The aim is to find the biaxial strain in the (0001) plane at which the longitudinal speed of sound of ZnBeSe2 (R3m) reaches 4.85 km/s, to within 0.01 km/s. This is answered with PBEsol calculations in Quantum ESPRESSO. Only the settings 0, +0.5, +1 and +1.5 % are available for these runs.

Run one is made at 0 % and gives 4.96 km/s.

The first run was made at one end of the range of settings, and its value came out too high. Only settings on one side of it therefore remain, so +1 % was run next, giving 4.89 km/s.

A straight line through the last two runs reaches the target at about +1.57 %. The nearest available setting is +1.5 %, which gives 4.86 km/s.

The result is within tolerance, which concludes the search.